Searching films with (0001) faces for a given electron affinity

Which of 14 films with (0001) faces has an electron affinity of 1.238 eV, within 0.100 eV? The electron affinity is calculated with r2SCAN in VASP 6.6.1, one candidate at a time.

The mean nearest-neighbour distance of the candidates, from earlier calculations, is as follows.

```
candidate      crystal structure    film  mean nearest-neighbour distance (Å)
SiO2(0001)                P3_221   5.5 Å                                 1.57
LuInO3(0001)                 R-3   9.8 Å                                 2.12
GaP(0001)                   R-3m   6.4 Å                                 2.24
Y2O3(0001)                 P-3m1   5.8 Å                                 2.28
La2O3(0001)                P-3m1   5.9 Å                                 2.42
ScInO3(0001)                 R-3  19.1 Å                                 2.07
BeF2(0001)                P3_121   5.2 Å                                 1.47
Sn3N4(0001)               P6_3/m   5.2 Å                                 2.00
Sr3CrN3(0001)             P6_3/m   5.2 Å                                 2.09
Si3N4(0001)               P6_3/m   4.4 Å                                 1.66
Fe2O3(0001)                 R-3c   8.8 Å                                 1.87
LaOF(0001)                  R-3m  13.4 Å                                 2.45
Pr2O3(0001)                P-3m1   5.9 Å                                 2.37
Ga2O3(0001)                 R-3c   4.5 Å                                 1.82
```

For films with (0001) faces, earlier results show that mean nearest-neighbour distance and electron affinity mostly move in opposite directions: a larger mean nearest-neighbour distance usually means a smaller electron affinity. The choice follows from this. First, Sr3CrN3(0001) is calculated. The result is 1.784 eV. The value exceeds the target, which points to a crystal with a larger mean nearest-neighbour distance. GaP(0001) has 2.24 Å, and its calculation gives 2.854 eV. Contrary to expectation, the result for GaP(0001) lies further from the target. The mean nearest-neighbour distance is only a rough guide, and we continue. Since the value is too high, we choose LaOF(0001), whose mean nearest-neighbour distance is larger, at 2.45 Å. Its result is 1.306 eV. No further crystals need to be checked, since this one is within the tolerance of the target.